Target: a maximum zone-centre phonon frequency without LO shift of 295.0 cm⁻¹ for ZnCdTeSe (R3m), within 0.5 cm⁻¹, to be reached by adjusting the biaxial strain in the (0001) plane. Runs use Stillinger-Weber in LAMMPS. The settings open to us are limited to -1.6, -0.8, 0, +0.8 and +1.6 %.

At 0 % the result is 297.4 cm⁻¹. The value is above the target. A single run says nothing about direction, so -0.8 % is tried as well and gives 299.7 cm⁻¹. By a straight line through the last two points, the target lies at about +0.83 %. The run at +0.8 %, the closest setting available, gives 295.1 cm⁻¹. Close enough to 295.0 cm⁻¹, and the search stops here.